Screening of crystals that contain zinc for a target maximum zone-centre phonon frequency without LO shift

The task was to find which of 11 crystals that contain zinc had a maximum zone-centre phonon frequency without LO shift of 176 cm⁻¹, within 20 cm⁻¹. The maximum zone-centre phonon frequency without LO shift was calculated with r2SCAN in the unnamed plane-wave code for one candidate at a time.

From earlier calculations, the mean nearest-neighbour distance of every candidate was already known. These values are listed below.

| candidate | mean nearest-neighbour distance (Å) |
|---|---|
| ZrZnO3 (R-3) | 2.039 |
| ZnPbTeSe (R3m) | 2.648 |
| LaZn (CsCl type) | 3.250 |
| Zn2CdSe2S (P3m1) | 2.423 |
| ZnCu2GeTe2Se2 (P1) | 2.455 |
| Cu2ZnSnS4 (P-42c) | 2.320 |
| Zn3CdO4 (P-4m2) | 2.003 |
| Zn2CdO3 (P3m1) | 1.993 |
| ZnCdHgS3 (Imm2) | 2.450 |
| ZnIn2SiO6 (P4/mmm) | 1.941 |
| Zn7CdS8 (P3m1) | 2.342 |

For crystals that contain zinc, earlier results had shown that a larger mean nearest-neighbour distance mostly went with a lower maximum zone-centre phonon frequency without LO shift. The next candidate was chosen with this in mind.

The search began with ZrZnO3. Its maximum zone-centre phonon frequency without LO shift came out as 656 cm⁻¹.

Since the result was above the target, I moved to a larger mean nearest-neighbour distance and took ZnPbTeSe (2.648 Å). This gave 185 cm⁻¹.

Since this was close enough to 176 cm⁻¹, this crystal was the one looked for and the search ended after two runs.